Which thickness of a film with (001) faces brings the band gap of YSc2N3 (Cmcm) to 0.515 eV, give or take 0.030 eV? The calculations below, done with r2SCAN+D3(BJ)-ATM in the unnamed code, settle it. As for the grid, it covers 4.7, 7, 9.3 and 11.7 Å and nothing in between, since no other settings could be run.

The first run, at 4.7 Å, gives 1.044 eV.

With the first run at the end of the range already too high, the search could only move one way. Running 9.3 Å gave 0.614 eV.

Continuing in the same direction to 11.7 Å gives 0.502 eV.

That is within tolerance of the target, so the search stops here.